## Determination of the biaxial strain in the (001) plane that yields a prescribed volume per atom in Li2CN2 (I4/mmm)

At which biaxial strain in the (001) plane does the volume per atom of Li2CN2 (I4/mmm) come to 12.09 Å³, within 0.02 Å³? This is determined below with PET-OMat-S in UPET. The settings considered here are restricted to -1, -0.5, 0, +0.5 and +1 %.

The search is begun at 0 %, where 11.92 Å³ is found.
It is known that stretching a crystal usually gives it more volume. With the current value too low, the calculation was therefore repeated at +1 %, which yielded 12.08 Å³.
With this value, the target of 12.09 Å³ is met within the tolerance, so the search was ended after two runs.